Finding the biaxial strain in its plane at which LaBiS2O (single layer) has the desired ionisation energy

This search concerns LaBiS2O (single layer): which biaxial strain in its plane brings its ionisation energy to 5.689 eV, within 0.010 eV? Each run is a calculation with HSE06@PBE in GPAW. The crystal structures had been relaxed beforehand with a different method, PBE. Runs can be carried out at the following settings only: 0, +1, +2 and +3 %.

Starting at 0 %, the result is 5.525 eV. The first value, obtained at the extreme setting, falls short of the target. Only one side is left open, and the next run, with +2 %, gives 5.691 eV. The result lies within the tolerance of the target value, so the search is complete after two runs.